# Searching crystals of space group Imm2 for a chosen transverse speed of sound

Goal: among 11 crystals of space group Imm2, find one whose transverse speed of sound is 4.6 km/s within 0.1 km/s. Method: PBEsol calculations in the unnamed code, one candidate after another. The following table gives the mean nearest-neighbour distance of the candidates, taken from earlier calculations.

```
candidate   mean nearest-neighbour distance (Å)
Ga2InSb3                                 2.6719
Al5SbAs2P2                               2.4439
HfAu7Pt                                  2.7954
AlGa2N3                                  1.9095
Ga2In3P5                                 2.4159
W4Si3Ge5                                 2.6287
MgHg2S3                                  2.4794
VWN2                                     2.1059
Ga2In3As5                                2.5101
Zn5TeSe2S2                               2.4091
Ga2In3N5                                 2.0135
```

Earlier results for crystals of space group Imm2 show that those with a larger mean nearest-neighbour distance mostly have a lower transverse speed of sound. This rule guides the choice of the next candidate. The first calculation is for HfAu7Pt and gives 1.1 km/s. Too low. Following the rule of thumb, we pick AlGa2N3, with a smaller mean nearest-neighbour distance of 1.9095 Å. The result is 4.6 km/s. This matches the target of 4.6 km/s within the tolerance, so this crystal is the one we are looking for.